Which of these 14 crystals that contain iron has a net spin moment per atom of 1.2 μB, within 0.1 μB? We calculate the net spin moment per atom one candidate at a time, using r2SCAN in VASP. Before these calculations, the structures were relaxed with PBEsol. Earlier calculations give the density of states near the Fermi level of each candidate:

```
candidate  structure  DOS within 0.2 eV of the Fermi level (states/eV per atom)
FeCo            Cmme                                                      0.681
FePb2         rutile                                                      0.743
FeCo4Ni         P3m1                                                      0.645
FeSbTeC       Pmn2_1                                                      0.565
Mn3Ga2Fe3       C2/m                                                      0.532
MnFe3           Cmmm                                                      0.646
KFe2BiAs        I4mm                                                      0.490
Fe3Co2Ni       P-3m1                                                      1.132
Fe5CoNiPt     P4/mmm                                                      0.810
Fe4CoNi           Pm                                                      0.597
FeHO2           Cmcm                                                      0.186
TiFeSb2O6       Pmm2                                                      0.121
FeCoNi2        F-43m                                                      0.957
Fe3Pd3Pt2      P-4m2                                                      0.675
```

Guide for the choice: among crystals that contain iron, a higher density of states near the Fermi level has mostly come with a larger net spin moment per atom in earlier results.

1. Start: Fe4CoNi, with a net spin moment per atom of 2.2 μB.
2. The result is above target. We move to a lower density of states near the Fermi level and pick FeHO2 (0.186 states/eV per atom). Result: 1.2 μB.

This crystal fits the target 1.2 μB. The search ends here, after two runs.